Goal: a mean nearest-neighbour distance of 2.7330 Å for Ir (fcc), within 0.0030 Å, by choice of shear strain between [001] and [110]. The runs are done with PBE in SIESTA 5.4.2. Only the settings 0, +2.25, +4.5 and +6.75 % are available for runs.

The first run, at +4.5 %, gives 2.6888 Å. This is too low, and one run does not show which way to go. A second run at 0 % gives 2.7321 Å. The result lies within the tolerance, and the target of 2.7330 Å is met after two runs.